Which of 13 crystals that contain zinc has a bulk modulus of 76.06 GPa, to within 3.00 GPa? We calculate the bulk modulus for one candidate at a time, using LDA in CP2K. The table below lists the volume per atom of each candidate, taken from earlier calculations.

```
candidate    structure  volume per atom (Å³)
Zn2CdS3           P3m1                20.469
ZnAg         CsCl type                14.767
ZnPb2Te2S        P-3m1                26.091
ZnHgSe2           P3m1                24.836
Zn2GaAgS4        I-42m                19.576
ZnGa2SiAs4       I-42m                21.531
ZnCo3C           Pm-3m                 9.785
ZnCdTeSe          Pmm2                27.353
Zn4SeS3          P-43m                19.449
ZrZn3       Cu3Au type                15.543
Zn4TeSe3          P3m1                23.174
ZnCdSeS            R3m                22.892
ZnSnTeSe        P4/mmm                24.109
```

We can use earlier results for crystals that contain zinc here: those with a larger volume per atom mostly have a lower bulk modulus, so this guides the choice. We begin with ZnCdTeSe, which gives a bulk modulus of 55.80 GPa. The result is below the target, so the next candidate should have a smaller volume per atom. We choose ZnPb2Te2S, with 26.091 Å³, and get 59.77 GPa. The last two results define a straight line that reaches the target at a volume per atom of about 20.913 Å³. Zn2CdS3, with 20.469 Å³, is the closest of the remaining crystals, and it gives 76.71 GPa. That is close enough to the target of 76.06 GPa, so the search ends with this crystal.